### Finding the strain along [010] under uniaxial stress that gives Cu2WSe2S2 (P2) a chosen band gap

In this part I wanted to find out at which strain along [010] under uniaxial stress the band gap of Cu2WSe2S2 (P2) reaches 0.941 eV, within 0.004 eV. To answer this I ran calculations with LDA in GPAW. All structures were taken from an earlier relaxation with rev-vdW-DF2. Only 0, +1.5, +3 and +4.5 % could be used as settings in my runs.

I began with a run at 0 %, which gave 0.952 eV. The starting setting was already at the limit of the range, and the value was too high, so only one direction was left to search. The run with +3 % gave 0.902 eV. Between 0 % and +3 % the result passes the target, so I ran +1.5 % next. This gave 0.941 eV. The result is within the tolerance, which ended the search after three runs.